# Determination of the pressure that gave La2MnAlO6 (P4/mmm) the wanted net spin moment per atom

The task was to find the pressure at which the net spin moment per atom of La2MnAlO6 (P4/mmm) reached 0.328 μB, within 0.002 μB. This was determined with PBEsol calculations in GPAW. Runs were restricted to 0, 4, 8 and 16 GPa.

The search started at 0 GPa, which gave 0.332 μB.

The search started from an end setting, where the value was found to be too high. This left settings on one side only. 4 GPa followed and yielded 0.327 μB. The tolerance was met, and the search ended here.